The question is at which pressure the band gap of Li2La2Ti3O10 (I4/mmm) reaches 1.98 eV, within 0.02 eV. Calculations with PBE in SIESTA answer it. Geometries come from a separate, earlier relaxation with PBEsol. Calculations are available only at 0, 4, 8, 12 and 16 GPa, so the answer must be chosen from these settings.

At 12 GPa, the starting point, the result is 1.89 eV. With the value below the target and no slope available from one run, a second run is made at 8 GPa, giving 1.99 eV. The result is within the tolerance, which ends the search after two runs.